### Finding a target change in volume per atom among tin-doped crystals

Which of 8 tin-doped crystals has a change in volume per atom of 3.52 %, within 0.08 %? We calculate the change in volume per atom with BEEF-vdW in VASP 6.6.1, one candidate at a time. The table lists the distance to the site's neighbours for each candidate. These values come from earlier calculations.

```
candidate  crystal structure                                                                defect  mean distance to neighbours (Å)
Sc5Ge3              P6_3/mcm                                            Sn-doped, cell of 32 atoms                           3.0638
Si4GeC2                  R3m                                            Sn-doped, cell of 42 atoms                           2.4728
HfNi2Si2              I4/mmm                                            Sn-doped, cell of 25 atoms                           2.4800
GaBAsP                   R3m  Sn-doped, −1.2% biaxial strain in the (0001) plane, cell of 28 atoms                           2.4905
V3Ge                   Pm-3n                                            Sn-doped, cell of 32 atoms                           2.7582
Al3Pt2                 P-3m1                                            Sn-doped, cell of 45 atoms                           2.9217
LaGaO3                  R-3c                                            Sn-doped, cell of 40 atoms                           2.1345
Al3Cu2                 P-3m1                                            Sn-doped, cell of 30 atoms                           2.6648
```

For tin-doped crystals, a larger distance to the site's neighbours mostly means a smaller change in volume per atom. We use this to choose the next candidate.

1. We start with Sn-doped Sc5Ge3. The result is 1.39 %.
2. This is too low. So the next crystal should have a smaller distance to the site's neighbours. We take Sn-doped Si4GeC2, with distance to the site's neighbours 2.4728 Å. It gives 1.39 %.
3. Too low. We move to a smaller distance to the site's neighbours and pick Sn-doped LaGaO3, whose distance to the site's neighbours is 2.1345 Å. This gives 3.51 %.

This is the crystal we wanted. It took three runs.